## The pressure that brings MnAlFe2 (Heusler) to the wanted maximum atomic spin moment

You want to know what pressure brings the maximum atomic spin moment of MnAlFe2 (Heusler) to 1.94 μB, give or take 0.01 μB. I find out with LDA in GPAW. These values use structures that I first relax with PBEsol. Keep in mind that the setup allows 0, 3, 6 and 12 GPa and nothing else.

At 3 GPa, the first run comes out at 2.01 μB.

That is too high, and one run does not tell me which way to go, so I make a second run at 6 GPa. It gives 1.98 μB.

Drawing a straight line through the last two results, I expect the target near 10.0 GPa. I run the nearest available setting, 12 GPa, and get 1.94 μB.

That is within the tolerance, and the search stops here.

For reference, this table collects every run from the text above, in the order in which I ran them.

```
pressure (GPa)  max. spin moment of an atom (μB)
3                                           2.01
6                                           1.98
12                                          1.94
```